Finding a target band gap among crystals of space group P3m1 that contain sulfur

Goal: among 11 crystals of space group P3m1 that contain sulfur, one with a band gap of 0.48 eV, within 0.05 eV. I run WC in Quantum ESPRESSO on the candidates one after the other. Geometries: relaxed earlier with r2SCAN, then kept fixed for these calculations.

The table below gives the mean atomic mass of each candidate, which I already had.

```
candidate    mean atomic mass (u)
ZnCd5Se3S3                     80
Mg5HgS6                        43
MgCdS2                         50
BaTiS3                         56
Zn5HgS6                        60
Mg2Cd4Se3S3                    69
BePb2SeS2                      94
Zn2BeSeS2                      47
Cd5HgS6                        80
Cd2HgS3                        87
BeCd2SeS2                      63
```

Among crystals of space group P3m1 that contain sulfur, a higher mean atomic mass has mostly gone with a smaller band gap in earlier results, so I let that guide the choice.

1. For BeCd2SeS2, the first candidate, the result is 0.77 eV.
2. Too high. I moved to Mg2Cd4Se3S3, whose mean atomic mass is higher (69 u), and got 0.88 eV.
3. Mg2Cd4Se3S3 went the wrong way, contrary to the rule of thumb. Clearly the mean atomic mass is not the only factor. To bring the value down I chose ZnCd5Se3S3, whose mean atomic mass of 80 u is higher. Its result is 0.52 eV.

That matches 0.48 eV within tolerance, so I have my crystal.